A shear modulus of 31.18 GPa, within 2.00 GPa, is sought among 10 crystals with the rock-salt structure. The shear modulus of each candidate is obtained separately from an r2SCAN+D3(BJ) calculation in VASP. The following table gives, for each candidate, the mean nearest-neighbour distance obtained in earlier calculations.

```
candidate  mean nearest-neighbour distance (Å)
SrSe                                      3.12
SrO                                       2.57
CdSe                                      2.83
SrS                                       3.01
CaO                                       2.39
MgO                                       2.09
CuTe                                      2.71
SrTe                                      3.33
SnAs                                      2.85
SnSb                                      3.05
```

Within crystals with the rock-salt structure, previous results suggest that a larger mean nearest-neighbour distance usually comes with a lower shear modulus, so the mean nearest-neighbour distance serves as a guide.

First to be calculated is SrS, which comes out at 36.29 GPa.

As the result is too high, the search moves to a larger mean nearest-neighbour distance and takes SnSb (3.05 Å), which comes out at 31.87 GPa.

The result lies within the allowed deviation from the target, and this crystal ends the search.